Calculations with PBEsol in VASP 6.6.1, one candidate at a time, look for an ionisation energy of 4.0 eV within 0.1 eV among 12 films with (11-20) faces. Earlier calculations give the band gap of each candidate:

| candidate | crystal structure | film | band gap (eV) |
|---|---|---|---|
| In5As3N2(11-20) | R3m | 5.9 Å | 0.327 |
| MgCd2Te2Se(11-20) | P3m1 | 6.7 Å | 1.804 |
| TaAgO3(11-20) | R-3c | 5.5 Å | 2.190 |
| SrCd2Sb2(11-20) | P-3m1 | 9.4 Å | 0.673 |
| HfSiC2(11-20) | R3m | 8.2 Å | 0.738 |
| AlIn2Sb2As(11-20) | P3m1 | 11.1 Å | 0.658 |
| MgPbSeS(11-20) | P-6m2 | 3.9 Å | 2.037 |
| Mg4TeSeS2(11-20) | P3m1 | 10.5 Å | 2.264 |
| NaBiS2(11-20) | R-3m | 16.1 Å | 1.474 |
| Si3Sn(11-20) | R3m | 8.1 Å, H-capped | 1.073 |
| LaMg2TaO6(11-20) | R-3 | 11.1 Å | 3.798 |
| RbGdS2(11-20) | R-3m | 6.1 Å | 1.157 |

In earlier results for films with (11-20) faces, band gaps and ionisation energies mostly rise together: a larger band gap usually means a higher ionisation energy. This guides the choice.

For LaMg2TaO6(11-20), the first candidate, ionisation energy is 5.8 eV. The value is above the target, so the next candidate has a smaller band gap. This is RbGdS2(11-20) (1.157 eV), which gives 4.0 eV. Close enough to 4.0 eV, so this is the crystal sought.